Using PET-OMat-S in UPET 0.3.1, we calculate the elastic constant C11 of 8 crystals with the spinel structure one at a time until we find one that reaches 68.5 GPa within 1.0 GPa. The following table summarises the formation energy for all candidates, as obtained in earlier calculations.

```
candidate  formation energy (eV/atom)
Al2CdS4                       -0.9599
Co2NiTe4                      -0.2118
ZnCo2Te4                      -0.2120
Sc2NiSe4                      -1.1618
Y2CdSe4                       -1.5334
Cr2CdSe4                      -0.5656
ZnIn2S4                       -0.6240
Al2CdSe4                      -0.7645
```

Among crystals with the spinel structure, a higher formation energy has mostly gone together with a higher elastic constant C11 in earlier results. We use this trend to decide which candidate to try next. For the first candidate, ZnCo2Te4, the elastic constant C11 comes to 91.7 GPa. As the last result is too high, we pick Al2CdSe4, whose formation energy of -0.7645 eV/atom is lower, and find 80.3 GPa. This is too high, so a crystal with a lower formation energy is chosen next: Al2CdS4, with a formation energy of -0.9599 eV/atom. It gives 98.7 GPa. The result for Al2CdS4 moved away from the target, against the rule of thumb, so the formation energy is evidently not all that counts. We nevertheless continue the search. Since the result is too high, Y2CdSe4 comes next. Its formation energy of -1.5334 eV/atom is lower. The calculation gives 68.3 GPa. Since this is within the tolerance of the target, this crystal is the one we were looking for.